This section looks for an ionisation energy of 5.376 eV, within 0.020 eV, among 10 films that contain aluminium. We compute the ionisation energy of each candidate separately, with PBEsol in Quantum ESPRESSO.

The following table lists the band gap of the candidates. All values come from earlier calculations.

```
candidate           crystal structure    film  band gap (eV)
Al2CO(11-20)                    P-6m2   3.5 Å            2.2
AlIn4AsP4(11-20)                  R3m   6.2 Å            0.5
Al4InP5(11-20)                    R3m   5.9 Å            0.4
Al2GaInN4(11-20)                 P3m1   4.8 Å            1.1
Al3In2As3P2(11-20)                R3m   8.1 Å            1.2
ScZnAlO4(11-20)                   R3m   8.0 Å            3.1
Al2PN(11-20)                     P3m1   5.2 Å            1.4
Al2GaIn2P5(010)                    Cm   7.9 Å            1.3
Al2CS(11-20)                     P3m1   3.4 Å            1.8
ScAlO3(100)                      C2/m  12.3 Å            4.2
```

Earlier results for films that contain aluminium show that those with a larger band gap mostly have a higher ionisation energy. This guides the choice of candidate.

The search begins with ScAlO3(100), which gives an ionisation energy of 6.504 eV. Since the result is too high, AlIn4AsP4(11-20) comes next. Its band gap of 0.5 eV is smaller. The calculation gives 5.277 eV. A straight line through the last two results puts the target at a band gap of about 0.8 eV. Of the crystals left, Al2GaInN4(11-20) comes nearest, with 1.1 eV. It gives 5.362 eV. This is the crystal that was looked for. The search took three runs.